# Biaxial strain in the (001) plane needed for a given volume per atom of Hg8Te7Se (Pmm2)

This search looks for the biaxial strain in the (001) plane at which Hg8Te7Se (Pmm2) has a volume per atom of 33.448 Å³, within 0.040 Å³. Each run uses PET-OMAD-S in UPET 0.3.1. Runs are available only at -2.4, -1.2, 0, +1.2 and +2.4 %.

The first run, at 0 %, gives 33.890 Å³.

So far the result is too high. Because stretching a crystal usually gives it more volume, the search moved to -1.2 %. That run gave 33.701 Å³.

A straight line through the last two results meets the target near -2.8 %. The run at -2.4 % gives 33.447 Å³.

The target of 33.448 Å³ is reached within the tolerance. The search ends here after three runs.